Which of 10 crystals that contain magnesium has a minimum direct gap of 2.6 eV within 0.1 eV? Candidates are calculated one after the other with vdW-DF in SIESTA.

Values of volume per atom for each candidate, from earlier calculations, are listed below.

| candidate | volume per atom (Å³) |
|---|---|
| MgV2O6 (C2/m) | 13.8 |
| MgSi2GeN4 (I-4) | 12.1 |
| MgCdSeS (P3m1) | 27.5 |
| MgCdTe2 (P3m1) | 36.5 |
| MgCdSe2 (P3m1) | 29.3 |
| MgH2 (Pnma) | 8.6 |
| Mg6ZnCdO8 (C2/m) | 10.6 |
| Mg2ZrTiO6 (Fm-3m) | 12.8 |
| Mg2ZnCdO4 (R3m) | 11.2 |
| MgTiO3 (P4mm) | 13.2 |

In earlier results for crystals that contain magnesium, volume per atom and minimum direct gap mostly change in opposite directions. Candidates are chosen accordingly. For MgCdTe2, the first candidate, the calculated minimum direct gap is 1.3 eV. Since the value is below the target, MgCdSeS is chosen next for its smaller volume per atom of 27.5 Å³. It yields 1.2 eV. Contrary to expectation, MgCdSeS lies further from the target. Factors other than the volume per atom evidently matter, and the search goes on. Since the value is below the target, MgTiO3 is chosen next for its smaller volume per atom of 13.2 Å³. It yields 3.2 eV. Since the value is above the target, MgV2O6 is chosen next for its larger volume per atom of 13.8 Å³. It yields 2.6 eV. This meets the target of 2.6 eV, so the search ends with this crystal after four runs.